Which biaxial strain in the (010) plane gives AlIn6As6P (Cm) a mean nearest-neighbour distance of 2.566 Å, within 0.003 Å? We address this with r2SCAN calculations in VASP 6.6.1. Calculations are available only at -1, 0, +1 and +2 %.

The initial setting is +2 %. It yields 2.596 Å. The current result is too high. It is known that stretching a crystal usually moves its atoms apart. This points to +1 %, which yields 2.586 Å. A linear estimate places the target near −1.0 %. The closest available setting is −1 %. The run gives 2.561 Å. The results at −1 % and +1 % bracket the target. The next run uses 0 %, between the two. This yields 2.574 Å. Between −1 % and 0 %, two neighbouring settings, the result passes the target of 2.566 Å. Both results lie outside the tolerance. With 2.561 Å, −1 % is the closer of the two. The target would be reached at roughly −0.6 % on a straight line.